To see at which pressure KLaZr2O6 (Pmm2) attains a lattice parameter a of 4.0728 Å, within 0.0030 Å, we run a sequence of calculations with PBE in CP2K. It is worth stating the constraint explicitly: the only settings available for runs are 0, 2, 4, 6 and 8 GPa.

The first run, at 6 GPa, gives 4.0873 Å.

The value so far is too high. Since pressure usually shortens the lattice parameters, the next setting should lie on the side this indicates, and so we take 8 GPa, which gives 4.0713 Å.

That meets the tolerance, and we can stop after two runs.